The task: find the strain along [11-20] under uniaxial stress at which AlGaIn2O6 (R3) has a band gap of 2.099 eV, to within 0.010 eV. Each run is a PBEsol calculation in Quantum ESPRESSO. Only the settings -3, -1.5, 0, +1.5 and +3 % are available for runs.

We start at 0 % and get 2.131 eV.

This is above the target, but one point does not give a direction. A second run at +1.5 % gives 2.063 eV. The target 2.099 eV falls between the results of the neighbouring settings 0 % and +1.5 %. Both are outside the tolerance, so no setting succeeds. The nearest is 0 % with 2.131 eV, and a line through both results crosses the target at roughly +0.7 %.